Finding the share of As replaced by P that gives AlAs (zinc blende) the wanted Debye temperature

We want the share of As replaced by P at which AlAs (zinc blende) has a Debye temperature of 487 K, to within 8 K. To find it we run PBE in GPAW at several settings. Only 0, 25, 50, 75 and 100 % are available as settings for a run.

At 25 % the result is 412 K. Below target. To learn which way the value moves, we run at 50 % as well and obtain 447 K. Fitting a straight line to the last two runs gives an estimate of about 79 %. We take 75 %, as close as we can get, and obtain 489 K. This is close enough to the target of 487 K, and the search stops after three runs.

Below is the full list of runs, in the same order as they were made.

```
share replaced (%)  elastic Debye temperature (K)
25                                            412
50                                            447
75                                            489
```